**Selection among crystals that contain aluminium by maximum zone-centre phonon frequency without LO shift**

The target is a maximum zone-centre phonon frequency without LO shift of 614.3 cm⁻¹, within 20.0 cm⁻¹. The candidates are 12 crystals that contain aluminium. One candidate at a time is calculated with SevenNet-l3i5 in SevenNet.

Earlier calculations give the bulk modulus of each candidate. The table lists these values.

| candidate | structure | bulk modulus (GPa) |
|---|---|---|
| BaAl2Ga2 | C2/m | 47.81 |
| Al2Ga4As3N3 | P3m1 | 73.34 |
| Mg2Al5 | I4/mmm | 56.94 |
| Sc2AlInO6 | P-6m2 | 168.24 |
| LaYAl2O6 | P-3m1 | 155.24 |
| LaAlAu | P6_3/mmc | 60.99 |
| Ti4AlW2Sn | R-3m | 151.63 |
| Ti3AlO6 | R3 | 201.26 |
| Al8CoNi3 | P4/mmm | 106.81 |
| Mg2Sc3AlO8 | R-3m | 144.41 |
| Sc2ZnAl | P4/mmm | 81.08 |
| TaAl2Cu | P4/mmm | 148.36 |

Among crystals that contain aluminium, a higher bulk modulus mostly goes with a higher maximum zone-centre phonon frequency without LO shift. This rule comes from earlier results. It is used to pick the next candidate.

1. First, LaYAl2O6 is calculated. It gives 812.1 cm⁻¹.
2. The value is too high. The search moves to a lower bulk modulus. For Al8CoNi3, with 106.81 GPa, the result is 333.1 cm⁻¹.
3. The linear estimate from the last two results is a bulk modulus of roughly 135.24 GPa. Mg2Sc3AlO8, with 144.41 GPa, is the closest of those left, and its result is 624.7 cm⁻¹.

The crystal matches the target within the tolerance. No further candidates are needed.